Goal: find, among 15 crystals that contain germanium, a crystal whose effective electron mass is within 0.020 mₑ of 0.588 mₑ. The effective electron mass of each candidate is calculated separately with GLLB-SC in GPAW. The geometries come from a prior relaxation with PBEsol. The candidates and their minimum direct gaps, as obtained in earlier calculations, are as follows.

| candidate | minimum direct gap (eV) |
|---|---|
| SiGeO4 (C222_1) | 7.7 |
| CdGePbSe4 (I-4) | 2.7 |
| GeSnTeS (R3m) | 0.4 |
| Si4GeSn (Imm2) | 0.6 |
| GeSn3O8 (P2/m) | 2.9 |
| ZnGeP2 (I-42d) | 2.2 |
| GeSnO4 (I4_1/a) | 3.3 |
| Mg4Hf2SiGeN8 (P1) | 5.1 |
| Ge3Sn3N8 (R-3m) | 2.0 |
| Mg2GeSnN4 (Pc) | 3.4 |
| GeSn2N4 (Pm) | 1.7 |
| SiGe5Sn3C9 (P31m) | 2.7 |
| SrAlGeH (P3m1) | 2.1 |
| HfGeO4 (I4_1/a) | 7.0 |
| Mg4SiGeSn2N8 (P1) | 3.5 |

Earlier results for crystals that contain germanium show that those with a larger minimum direct gap mostly have a larger effective electron mass. This guides the choice of candidates. We start with Si4GeSn: 0.295 mₑ. That is too low, so a crystal with a larger minimum direct gap comes next: Mg4SiGeSn2N8, with a minimum direct gap of 3.5 eV. It gives 0.268 mₑ. For Mg4SiGeSn2N8, the rule of thumb fails: the result moved away from the target. The minimum direct gap alone does not settle the matter, so the search goes on. Since the value is below the target, the next candidate has a larger minimum direct gap: HfGeO4 at 7.0 eV, giving 0.484 mₑ. Below target, so the search moves to SiGeO4, with a larger minimum direct gap (7.7 eV), and obtains 0.588 mₑ. The search therefore ends: this is the crystal sought.